**Searching among crystals of space group I4/mmm that contain silicon for a crystal with a chosen formation energy**

Which of 10 crystals of space group I4/mmm that contain silicon has a formation energy of -0.7190 eV/atom, to within 0.0200 eV/atom? The formation energy is calculated for one candidate after another with LDA in Quantum ESPRESSO. Listed here is mean nearest-neighbour distance for the candidates, as found in earlier calculations.

```
candidate	mean nearest-neighbour distance (Å)
HfCo2Si2	2.3211
ZrPd2Si2	2.4516
CaRh2Si2	2.5028
CaNi2Si2	2.4110
HfPd2Si2	2.4387
AlGaNi12Si2	2.4110
YPd2Si2	2.5053
NiSi2	2.2795
Li2SiN2	1.7627
HfNi2Si2	2.3447
```

Guiding the choice is a rule from earlier results for crystals of space group I4/mmm that contain silicon: as mean nearest-neighbour distance rises, formation energy mostly falls.

Starting with YPd2Si2, the calculation gives -1.0272 eV/atom. The value lies below the target. A candidate with a smaller mean nearest-neighbour distance is needed. NiSi2, at 2.2795 Å, gives -0.0481 eV/atom. From the last two results, a straight line points to a mean nearest-neighbour distance of about 2.4342 Å. Closest to that is HfPd2Si2, with 2.4387 Å, which gives -0.7724 eV/atom. Too low. Next is CaNi2Si2, whose mean nearest-neighbour distance of 2.4110 Å is smaller, with a result of -0.7232 eV/atom. Being within the tolerance, this crystal concludes the search.